## Search among films that contain oxygen for a given electron affinity

Target electron affinity: 6.647 eV, within 0.200 eV. Candidates: 15 films that contain oxygen. Calculated one by one, LDA, GPAW 26.7.0. Structures were relaxed beforehand with a different method, PBEsol.

Known from earlier runs: the band gap of each candidate. See the table.

```json
[
  {"candidate": "Ga2O3(100)", "crystal structure": "C2/m", "film": "17.9 Å", "band gap (eV)": 2.2},
  {"candidate": "SnSiO4(100)", "crystal structure": "P-42_1m", "film": "4.5 Å", "band gap (eV)": 2.5},
  {"candidate": "Hf3Sn3S10O2(110)", "crystal structure": "–", "film": "8 Å, O at the surface", "band gap (eV)": 0.7},
  {"candidate": "ZrTiO4(100)", "crystal structure": "Pmma", "film": "7.8 Å", "band gap (eV)": 2.4},
  {"candidate": "SiGeN2O(010)", "crystal structure": "Cc", "film": "8.5 Å", "band gap (eV)": 2.4},
  {"candidate": "TiGe2O6(001)", "crystal structure": "C2", "film": "17.3 Å", "band gap (eV)": 3.6},
  {"candidate": "CaMgO4(001)", "crystal structure": "P2_1/c", "film": "10.3 Å", "band gap (eV)": 3.0},
  {"candidate": "TeO2(001)", "crystal structure": "P4_12_12", "film": "9.3 Å", "band gap (eV)": 2.4},
  {"candidate": "GeSnO4(001)", "crystal structure": "P2_1/c", "film": "5.1 Å", "band gap (eV)": 0.9},
  {"candidate": "SiGeO4(001)", "crystal structure": "P2_1", "film": "14.1 Å", "band gap (eV)": 2.9},
  {"candidate": "SrSb2O6(10-11)", "crystal structure": "P-31m", "film": "14.0 Å", "band gap (eV)": 2.0},
  {"candidate": "In4Te3O3(010)", "crystal structure": "Cm", "film": "4.2 Å", "band gap (eV)": 1.5},
  {"candidate": "Li4TaAlO6(010)", "crystal structure": "Amm2", "film": "15.5 Å", "band gap (eV)": 3.1},
  {"candidate": "GeO2(001)", "crystal structure": "rutile", "film": "7.2 Å", "band gap (eV)": 0.5},
  {"candidate": "ZrO2(001)", "crystal structure": "P2_1/c", "film": "10.4 Å", "band gap (eV)": 3.3}
]
```

Earlier results on films that contain oxygen: as the band gap rises, the electron affinity mostly falls. A larger band gap usually means a smaller electron affinity. This guides which candidate to try.

First calculation, Ga2O3(100): 5.217 eV.

Too low a result points to a smaller band gap, and In4Te3O3(010), at 1.5 eV, is calculated next, yielding 4.184 eV.

Wrong direction with In4Te3O3(010), despite its band gap. Keep searching. Under target, so smaller band gap next. Candidate GeO2(001), band gap 0.5 eV. Result: 6.784 eV.

This is the one. We stop here.